# Biaxial strain in the (001) plane needed for a given band gap in Al2Ag2SeS3 (C2)

Which biaxial strain in the (001) plane gives Al2Ag2SeS3 (C2) a band gap of 1.49 eV, to within 0.01 eV? PBEsol runs in VASP settle this. The accessible settings are limited to -3, -1.5, 0, +1.5 and +3 %.

The first run, at -3 %, gives 1.75 eV.

An extreme setting was tried first, and its value is too high. The search therefore moves to the remaining side, starting with 0 %, which yields 1.63 eV.

A linear estimate from the last two runs gives about +3.5 %. The next run uses the nearest setting, +3 %, and gives 1.49 eV.

The target 1.49 eV is met within the tolerance, and the search ends.